The formation energy of 10 crystals of space group C2/m that contain cobalt is computed candidate by candidate at the LDA level in SIESTA until a value of -0.296 eV/atom within 0.030 eV/atom is obtained. For every candidate, the mean atomic mass is already available and is listed below.

| candidate | mean atomic mass (u) |
|---|---|
| Co5Cu | 59.70 |
| FeCoPt | 103.29 |
| Al4CoCu | 38.40 |
| Co5Rh | 66.26 |
| Al8Co3 | 35.70 |
| FeCoNi | 57.82 |
| CoHgPd2O4 | 67.04 |
| CoNiSi4 | 38.33 |
| CoNi2Pd3 | 82.60 |
| MnCoPd2 | 81.68 |

Earlier results for crystals of space group C2/m that contain cobalt show that a higher mean atomic mass mostly goes with a higher formation energy, and this trend is used to guide the choice of candidates.

The first candidate, Al4CoCu, yields a formation energy of -0.247 eV/atom. The result lies above the target, and the next candidate is therefore Al8Co3, whose mean atomic mass is lower at 35.70 u. A value of -0.307 eV/atom is obtained. With this value, the target of -0.296 eV/atom is reached, and this crystal was taken as the answer after two runs.